For W3MoSi8 (C2/m), the pressure giving a lattice parameter c of 8.4086 Å within 0.0040 Å is searched for, using PBEsol as implemented in VASP. The settings considered here are restricted to 0, 2, 4 and 8 GPa.

The search is begun at 0 GPa, where 8.4489 Å is found. It is known that pressure usually shortens the lattice parameters. With the current value too high, the calculation was therefore repeated at 4 GPa, which yielded 8.4067 Å. The result is therefore sufficiently close to the target of 8.4086 Å, and no further runs were needed.